### Search among crystals that contain fluorine for a specified mean nearest-neighbour distance

Among 11 crystals that contain fluorine, the one with a mean nearest-neighbour distance of 2.7409 Å, within 0.0300 Å, was sought. The mean nearest-neighbour distance was calculated for one candidate at a time with vdW-DF2 in SIESTA.

Known values of mean atomic mass for the candidates are given in the table.

| candidate | mean atomic mass (u) |
|---|---|
| YF3 (ReO3 type) | 36.48 |
| LiScF4 (R-3m) | 21.31 |
| RbKCa2F6 (Fm-3m) | 31.87 |
| BaClF (P4/nmm) | 63.93 |
| Li2ZnCdF6 (R3) | 30.57 |
| ScF3 (ReO3 type) | 25.49 |
| CaClF (P4/nmm) | 31.51 |
| RbKZn2F6 (Fm-3m) | 36.93 |
| RbKCd2F6 (Fm-3m) | 46.34 |
| Cs2SiF6 (Fm-3m) | 45.32 |
| SrClF (P4/nmm) | 47.36 |

Earlier results for crystals that contain fluorine show that those with a higher mean atomic mass mostly have a larger mean nearest-neighbour distance. This relation was used to guide the choice of candidates.

The first candidate is RbKZn2F6, whose mean nearest-neighbour distance was calculated as 2.2780 Å.

As the value fell short of the target, SrClF, whose mean atomic mass is higher at 47.36 u, was calculated next and gave 2.7549 Å.

This crystal is thus the one that was looked for, and no further candidates were calculated.